**Dependence of the in-plane stress of Ge3Sn5O8 (P4mm) on biaxial strain in the (001) plane**

Calculations with rev-vdW-DF2 in VASP 6.6.1 were used to find the biaxial strain in the (001) plane at which Ge3Sn5O8 (P4mm) has an in-plane stress of -2.4 GPa, within 0.4 GPa. Calculations are available only at -2.4, -1.2, +1.2 and +2.4 %.

At +2.4 %, the first calculation gave 3.9 GPa. So far the result is too high. It is known that more stretching needs more tensile stress. The search therefore moves to -1.2 %. There the value is -2.3 GPa. This lies within the tolerance of the target value. No further runs are needed.